**Searching crystals of two elements for a wanted maximum atomic spin moment**

We search 11 crystals of two elements for one whose maximum atomic spin moment equals 2.79 μB within 0.20 μB. Each candidate in turn gets a calculation with PBEsol in PySCF. The crystal structures come from an earlier relaxation with PBE. We know the density of states near the Fermi level of each candidate from earlier calculations, and the table shows these values.

```
candidate,DOS within 0.2 eV of the Fermi level (states/eV per atom)
MnSi (P2_13),0.6
CoRh (P4/mmm),1.2
Ni3Ag (Fm-3m),1.6
TiCo (CsCl type),1.4
NdS (rock salt),1.6
DyEr (WC type),5.2
SmCd (CsCl type),4.7
ErBi (rock salt),6.0
CrSi (P2_13),1.0
PrHg2 (P6/mmm),3.4
RuMo (CsCl type),2.0
```

Among crystals of two elements, a higher density of states near the Fermi level mostly goes with a larger maximum atomic spin moment, as earlier results show. The search uses this to choose its candidates.

1. Starting with CoRh, we find a maximum atomic spin moment of 1.77 μB.
2. The result lies below the target. We therefore turn to RuMo, whose density of states near the Fermi level of 2.0 states/eV per atom is higher, and obtain 0.30 μB.
3. With RuMo, the result departs from the target despite the rule of thumb, so the density of states near the Fermi level alone does not settle it. A higher density of states near the Fermi level should raise the value, so we try PrHg2 (3.4 states/eV per atom) and find 2.75 μB.

So the search ends here, with the crystal it looks for.